Target: a volume per atom of 12.40 Å³ for RuAsO3 (R3m), within 0.01 Å³. Variable: biaxial strain in the (0001) plane. Method: LDA in VASP 6.6.1. The set of possible settings is fixed. It consists of -1.6, -0.8, 0, +0.8 and +1.6 %.

Start at 0 %. Result: 12.47 Å³.

Because stretching a crystal usually gives it more volume and the current value is too high, the next setting to try is -1.6 %. This yields 12.40 Å³.

That meets the tolerance, and the search stops after two runs.